For SiC (zinc blende), we are looking for the thickness of a hydrogen-capped film with (110) faces that gives an electron affinity of 3.261 eV within 0.030 eV. Each run is a PBE calculation in VASP. For now, the set of settings we can run is limited to 6.2, 9.2, 12.3 and 15.4 Å.

At 6.2 Å, the starting point, the result is 2.703 eV. A value that is too low from the very end of the range narrows things down to one side. Our next run therefore used 12.3 Å, and it returned 3.248 eV. We are now within the tolerance of the target, so no further runs are needed. In total the search took two runs.